Finding the biaxial strain in the (100) plane that gives Sr2MoO4 (I4/mmm) a chosen in-plane stress

Using PBEsol in the unnamed plane-wave code, I searched for the biaxial strain in the (100) plane at which Sr2MoO4 (I4/mmm) has an in-plane stress of 3.68 GPa, with a tolerance of 0.50 GPa. Because the available runs cover just -1.6, -0.8, +0.8 and +1.6 %, the question can only be answered to the resolution of these settings.

Starting at +0.8 % gives a value of 2.50 GPa.

It is known that more stretching needs more tensile stress. As the result up to this point was too low, this pointed towards +1.6 %, which gave 4.84 GPa. No setting gave a result within the tolerance. The target of 3.68 GPa lies between the results for +0.8 % and +1.6 %, which are neighbouring settings, but neither is close enough. The nearer of the two is +1.6 %, with 4.84 GPa, and a straight line between the two results reaches the target at about +1.20 %.